# Finding a chosen mean nearest-neighbour distance in one of the crystals of four elements

Which of 13 crystals of four elements has a mean nearest-neighbour distance of 2.7927 Å, within 0.0300 Å? The mean nearest-neighbour distance is calculated for one candidate at a time, with PBEsol in GPAW.

Each candidate's mean atomic mass is known in advance:

| candidate | mean atomic mass (u) |
|---|---|
| LiGaCdPt (F-43m) | 96 |
| Sr2AlCdHg4 (R-3m) | 140 |
| Ge2BiSb3Te8 (Cm) | 124 |
| ZnPb2SeS2 (P3m1) | 104 |
| Sr2HfSnO6 (P4/m) | 57 |
| Be2GaCo4Ge (R-3m) | 50 |
| KLaIrO4 (I4mm) | 62 |
| NbSi2BiO8 (I-4m2) | 41 |
| Sc3CdAg2Sn3 (Amm2) | 91 |
| BaSrCd4P4 (C2/m) | 80 |
| Cu2GePbSe4 (I-4) | 90 |
| ScNbBr2N2 (P-6m2) | 54 |
| VMo2Si5Ge (Cm) | 51 |

Guide for this search: among crystals of four elements, those with a higher mean atomic mass mostly have a larger mean nearest-neighbour distance. This comes from earlier results.

First: Sr2HfSnO6. Result: 2.1669 Å.

The result is below the target. ZnPb2SeS2 has a higher mean atomic mass (104 u) and is tried next. It gives 2.7782 Å.

The target was 2.7927 Å. This crystal meets it. No further candidates are needed.